The question is this. At what thickness of a film with (110) faces does the work function of VN (zinc blende) reach 4.639 eV, within 0.010 eV? We answer it with LDA calculations in VASP. Calculations can be run at 4.6, 7.7, 10.8 and 13.8 Å, and at no other setting.

A first calculation at 10.8 Å gives 4.849 eV. The value is above the target. To find out which way to move, we add a run at 13.8 Å. This gives 4.850 eV.

That step went the wrong way. We turn back and try 4.6 Å, on the other side. It gives 4.643 eV. The target is met, so the search finishes.